### Choosing the share of Mg replaced by Ni that gives MgTe (NiAs type) its target volume per atom

Which share of Mg replaced by Ni gives MgTe (NiAs type) a volume per atom of 26.1 Å³, within 0.4 Å³? Runs with r2SCAN in the unnamed code settle this. Only 0, 66.7, 83.3 and 100 % may be used as settings for the runs.

At 66.7 % the result is 20.9 Å³.

The value is below the target. With a single run the direction is unknown, so we try 0 %, which gives 26.3 Å³.

This is within the tolerance of the target, so the search ends here.